Take Ti3PtSi4 (Pm). Which biaxial strain in the (010) plane gives it a volume per atom of 15.04 Å³, to within 0.02 Å³? We'll find out by running PBE in VASP 6.6.1. Runs are possible at -0.75, 0, +0.75 and +1.5 %. That's the full list.

Start with +1.5 %. It comes out at 15.18 Å³.

The last value was too high. We know stretching a crystal usually gives it more volume. That tells us the side to search. 0 % is next, and it gives 14.93 Å³.

A linear estimate from the last two runs says about +0.66 %. Closest available is +0.75 %. It gives 15.05 Å³.

This one is within the tolerance. So we are finished. It took three runs.